This section searches 11 crystals of space group R-3m that contain fluorine for a crystal with a formation energy of −1.707 eV/atom, to within 0.050 eV/atom. Each candidate in turn is calculated in VASP with rev-vdW-DF2.

Values of the volume per atom, known from earlier calculations, are available for all candidates and are gathered below.

| candidate | volume per atom (Å³) |
|---|---|
| GeSnI2F2 | 25.1 |
| Li2Co3F8 | 11.5 |
| SrGeI2F2 | 26.4 |
| Li2Mg3F8 | 11.4 |
| Li2Ni3F8 | 11.3 |
| CdSnF4 | 14.9 |
| GePbI2F2 | 25.7 |
| Co3Ag2F8 | 14.2 |
| Na2Co3F8 | 13.1 |
| Li2Mn3F8 | 13.2 |
| BaGeI2F2 | 28.1 |

Previous results for crystals of space group R-3m that contain fluorine indicate that a larger volume per atom mostly comes with a higher formation energy. Candidates are chosen with this in mind.

For Li2Mg3F8, the first candidate, the calculation gives −3.449 eV/atom.

The result lies below the target. The next candidate therefore has a larger volume per atom, namely BaGeI2F2 at 28.1 Å³, and gives −1.734 eV/atom.

With this result inside the tolerance, the search among the crystals stops here.